Among 14 crystals that contain carbon, the aim was to find one with an elastic constant C33 of 295.58 GPa within 20.00 GPa. The elastic constant C33 was calculated for one candidate at a time with MACE-MPA-0 in MACE. Earlier calculations had given the formation energy of every candidate. These values are collected in the following table.

```
candidate   structure  formation energy (eV/atom)
TaVC2          P4/mmm                       -0.55
WMoSiC           P3m1                       -0.06
ZrNbC2          P-3m1                       -0.26
Ta4Al3C6     P6_3/mmc                       -0.41
NbCrCN           P3m1                       -0.36
Hf5CN4           R-3m                       -1.68
Si9C5             R3m                        0.07
Zr3CN2          P-3m1                       -1.50
Ti3NbCN3          R3m                       -1.42
ScInCdC2        P-4m2                        0.77
NbC           WC type                       -0.20
CaTaB4C4         P4/m                       -0.07
Si6Ge3SnC4        R3m                        0.11
MgSnSeC           R3m                        0.28
```

The choice was guided by earlier results for crystals that contain carbon, in which a higher formation energy mostly went with a lower elastic constant C33.

A first calculation for WMoSiC yielded an elastic constant C33 of 334.52 GPa. The next candidate, Si6Ge3SnC4, was chosen for its higher formation energy of 0.11 eV/atom, because the previous value was too high. It gave 95.37 GPa. The value was below the target. A crystal with a lower formation energy, Si9C5 at 0.07 eV/atom, was calculated next and yielded 253.27 GPa. No further candidate was calculated. Taken together, the results and the search rule indicated formation energy between -0.06 eV/atom and 0.07 eV/atom for the wanted crystal, yet no untried candidate had a value there. Of all the results, that of WMoSiC came closest, with 334.52 GPa.